At which biaxial strain in the (001) plane does the in-plane stress of AlCuBrN (I2_12_12_1) reach 2.857 GPa, within 0.300 GPa? You answer this with PBEsol calculations in VASP. For this task, you pick your runs from -1.6, -0.8, +0.8 and +1.6 % and from nothing else.

The search begins at -0.8 %, which gives -1.578 GPa.

So far the result is too low. We know that more stretching needs more tensile stress. This tells us which side to search, and the next run uses +1.6 %, which gives 2.913 GPa.

The value is within the tolerance, and the search ends after two runs.

If you interpolate between the runs, you get about +1.570 % for exactly 2.857 GPa.